A target longitudinal speed of sound among crystals that contain tantalum

The task was to identify, among 10 crystals that contain tantalum, a crystal with a longitudinal speed of sound of 6.106 km/s ± 0.080 km/s. I calculated candidates one by one using PET-MAD-S 1.6 in UPET.

Earlier calculations provide the mean nearest-neighbour distance for all candidates. I list them here.

<table>
<tr><th>candidate</th><th>mean nearest-neighbour distance (Å)</th></tr>
<tr><td>TaSi (Cmmm)</td><td>2.57</td></tr>
<tr><td>TaNb2N3 (R32)</td><td>2.23</td></tr>
<tr><td>Ta4As3P (C2)</td><td>2.57</td></tr>
<tr><td>TaWMoAs3 (Amm2)</td><td>2.57</td></tr>
<tr><td>Ta2NbV2C5 (Cm)</td><td>2.13</td></tr>
<tr><td>HfTa2NbC4 (Cm)</td><td>2.23</td></tr>
<tr><td>HfTa2NbC4 (R3m)</td><td>2.24</td></tr>
<tr><td>TaW (Imma)</td><td>2.77</td></tr>
<tr><td>Ta2GeC (R-3m)</td><td>2.33</td></tr>
<tr><td>Ta2NbCN2 (P-6m2)</td><td>2.22</td></tr>
</table>

To choose among the candidates, I rely on earlier results for crystals that contain tantalum, which show that those with a larger mean nearest-neighbour distance mostly have a lower longitudinal speed of sound.

Starting candidate: TaNb2N3, result 7.202 km/s.

Since the value exceeds the target, I took TaSi, whose mean nearest-neighbour distance is larger at 2.57 Å. The result was 5.096 km/s.

The result is below the target. Next came Ta2GeC, with a smaller mean nearest-neighbour distance of 2.33 Å, which gave 4.404 km/s.

For Ta2GeC the value moved the wrong way, so the mean nearest-neighbour distance is only a rough guide. The search continued. To bring the value up, I picked HfTa2NbC4 (R3m), with a smaller mean nearest-neighbour distance (2.24 Å), and got 6.077 km/s.

With this result inside the tolerance, I have found the crystal, after four runs.